This search asks at which share of Bi replaced by Sb Nb3Bi (Pm-3n) reaches a density of states near the Fermi level of 0.632 states/eV per atom, within 0.002 states/eV per atom. VASP 6.6.1 with MS2 supplies the values. Before these calculations, the crystal structures were relaxed with r2SCAN. The available runs use 0, 25, 50, 75 and 100 %, and nothing lies in between.

We start at 25 % and obtain 0.627 states/eV per atom. Too low, and with only one run we cannot yet choose a direction. At 50 %, the second run yields 0.638 states/eV per atom. Neither 25 % nor 50 % reaches the target within the tolerance, although their results lie on either side of 0.632 states/eV per atom, and no setting exists between them. The search therefore reports 25 %, the closer of the two, with 0.627 states/eV per atom. Connecting the two results by a straight line gives about 36 % for the target.